Which of the films that contain tellurium has the wanted electron affinity?

Using PBEsol in VASP, I calculate the electron affinity of one candidate at a time until one of 9 films that contain tellurium reaches 4.716 eV, within 0.050 eV.

The following table lists the band gap for every candidate, as known from earlier calculations.

```
candidate           crystal structure                    film  band gap (eV)
KAlTe2(101)                    I4/mcm                   5.3 Å           2.24
PdPtTe4(010)                   P2_1/c                   6.8 Å           0.20
Pb2TeS(010)                      C2/m                  17.6 Å           0.75
Ge4SnTe4S(11-20)                  R3m                   6.3 Å           0.41
YCuTe2(11-20)                    P3m1                   4.3 Å           1.46
Sc2GeTe4(100)                   I-4m2                   8.7 Å           0.48
Si2Te3O10(001)                      –  9 Å, Si at the surface           3.30
CdTe(110)                 zinc blende                   9.3 Å           1.43
In2CuAgTe2Se2(100)                 C2                  15.2 Å           0.69
```

I choose the next candidate using a trend from earlier results: in films that contain tellurium, a larger band gap mostly comes with a smaller electron affinity. I begin the search with Pb2TeS(010) and obtain an electron affinity of 3.923 eV. To bring the value up, I go to a crystal with a smaller band gap: PdPtTe4(010) (0.20 eV). It gives 4.697 eV. With this crystal I have found the one with 4.716 eV, after two runs in all.